Question: at which biaxial strain in the (0001) plane does the band gap of MgZnSe2 (P3m1) reach 3.33 eV, within 0.01 eV? Calculations with PBE0@PBE in GPAW are used to answer it. Prior to the calculations, each structure was relaxed with PBEsol. Runs are available only at -1.6, -0.8, 0, +0.8 and +1.6 %.

Run 1 was made at 0 % and gave 3.37 eV. Too high. With only one point the direction is unclear, so -0.8 % was tried next, giving 3.40 eV. Drawing a straight line through the last two results puts the target near +1.07 %. At +0.8 %, the nearest setting available, the result is 3.33 eV. Since this is within tolerance, the search ends after three runs.